### Dependence of the mean nearest-neighbour distance of WMoSe2S2 (Pm) on biaxial strain in the (001) plane

For WMoSe2S2 (Pm), the biaxial strain in the (001) plane was sought at which the mean nearest-neighbour distance equals 2.440 Å to within 0.001 Å, using UPET 0.3.1 with PET-OMat-S+D3(BJ). Runs can be carried out at -1.5, -1, -0.5 and 0 % and at no other settings.

At −1.5 %, the first calculation yielded 2.435 Å.

Because stretching a crystal usually moves its atoms apart, a result that is too low indicates on which side the next setting lies. −0.5 % was therefore run, giving 2.440 Å.

The target of 2.440 Å is thereby met within the tolerance, and the search was stopped.